The aim is to identify, among 13 crystals of space group I4/mmm, one with a phonon-limited resistivity at 300 K of 23.5 μΩ cm (within 1.0 μΩ cm), calculating candidates one after another with r2SCAN in the unnamed code.

Listed below is the Fermi velocity for each candidate, as known from earlier calculations.

| candidate | mean Fermi velocity (×10⁵ m/s) |
|---|---|
| V2Sn | 3.391 |
| PdPt2 | 3.436 |
| TiIr3 | 4.000 |
| CuAg2 | 10.944 |
| TiNbAl2 | 4.300 |
| MgZr3 | 2.494 |
| InAg3 | 13.435 |
| Pt2Ge | 10.898 |
| VMo2 | 7.114 |
| Ag3Au | 13.293 |
| V2Ga | 2.878 |
| AuPt3 | 3.229 |
| Cu3Si | 9.473 |

Since, for crystals of space group I4/mmm, a higher Fermi velocity has mostly been found together with a lower phonon-limited resistivity at 300 K, this trend served as a guide for the choice.

To begin, Pt2Ge is taken, giving a phonon-limited resistivity at 300 K of 5.9 μΩ cm.

Since the value is below the target, the next choice is VMo2, whose Fermi velocity is lower at 7.114 ×10⁵ m/s. The result is 4.8 μΩ cm.

This step, to VMo2, took the result away from the target despite the rule of thumb, and the Fermi velocity is therefore not all that matters. Since the value falls short, a candidate with a lower Fermi velocity comes next. That is V2Ga (2.878 ×10⁵ m/s), which gives 29.0 μΩ cm.

The linear estimate based on the last two results is a Fermi velocity of about 3.841 ×10⁵ m/s. Of the candidates not yet calculated, TiIr3 (4.000 ×10⁵ m/s) lies nearest and yields 22.8 μΩ cm.

Hence this crystal is the one being looked for, and no further candidates need to be examined.